## Finding the biaxial strain in the (100) plane that gives TiSe2O6 (P2_1/c) the wanted strain normal to the plane

Task: find the biaxial strain in the (100) plane at which the strain normal to the plane of TiSe2O6 (P2_1/c) reaches −0.619 %, within 0.200 %. Each trial is a PBE calculation in the unnamed code. For this exercise, the available settings are limited to -3, -1.5, +1.5 and +3 %.

The search begins at −3 %, which gives 1.482 %. So far the result is too high, and it is known that a crystal that is stretched in a plane usually gets thinner across it. The search therefore continues with +1.5 % and obtains −0.755 %.

That is close enough to −0.619 % to lie within the tolerance, so the search stops after two runs. Exactly −0.619 % corresponds, by interpolation between the runs, to about +1.23 %.